This memo describes a search for the strain along [1-100] under uniaxial stress at which Al2O3 (R-3c) has a c-axis lattice thermal conductivity at 300 K of 37.00 W/(m K), within 0.50 W/(m K). Each run is a calculation with PBEsol in VASP 6.6.1. Runs are possible at -1.5, 0, +1.5 and +3 % and at no other setting.

The first run, at -1.5 %, gives 38.15 W/(m K). The starting setting sat at the edge of what is available, and the value it produced is too high. That leaves only settings on one side. Running 0 % next gives 36.73 W/(m K). The value falls within the tolerance of the target, which completes the search in two runs.